The density of SrCu5 (P6/mmm) should come to 6.98 g/cm³, within 0.04 g/cm³. The share of Cu replaced by Zn that achieves this is sought with PET-OMAD-S in UPET. At 0, 40, 60, 80 and 100 % a run is possible, and at no other setting.

The first run, at 0 %, gives 7.33 g/cm³.

Already at an end of the range, the first run gave a value that is too high. That leaves settings on one side only. Next is 40 %, which gives 6.96 g/cm³.

Here the search ends, since the result is within the tolerance.

Interpolation between the runs puts exactly 6.98 g/cm³ at roughly 37.8 %.